**The band gap of films that contain sodium compared with a target value**

Which of 8 films that contain sodium has a band gap of 1.4 eV, within 0.1 eV? The band gap is calculated for one candidate at a time, with r2SCAN in VASP. Earlier calculations provide the mean nearest-neighbour distance of every candidate. The values are shown below.

| candidate | crystal structure | film | mean nearest-neighbour distance (Å) |
|---|---|---|---|
| NaBi(110) | P4/mmm | 19.2 Å | 3.2844 |
| Na2PtC2(11-20) | P-3m1 | 4.5 Å | 1.8740 |
| Na4ZnCdS4(001) | I222 | 5.4 Å | 2.5766 |
| Th3Na(111) | Cu3Au type | 8.6 Å | 3.4495 |
| Na3SbS4(001) | I-43m | 14.2 Å | 2.5581 |
| NaNO2(100) | Imm2 | 3.5 Å | 1.5197 |
| NaMgSb(100) | P4/nmm | 11.5 Å | 2.9232 |
| NaInSe2(11-20) | R-3m | 9.9 Å | 2.7098 |

Earlier results for films that contain sodium show that those with a larger mean nearest-neighbour distance mostly have a smaller band gap. This was used to guide the choice of candidates.

Na4ZnCdS4(001) is calculated first. A band gap of 2.8 eV is obtained.

Since the value is too high, a candidate with a larger mean nearest-neighbour distance is chosen. Th3Na(111) (3.4495 Å) gives 0.0 eV.

A straight line through the last two results puts the target at a mean nearest-neighbour distance of about 3.0130 Å. Of the remaining candidates, NaMgSb(100) comes closest (2.9232 Å), and it gives 1.3 eV.

The target of 1.4 eV is matched within the tolerance by this crystal, and the search was closed after three runs.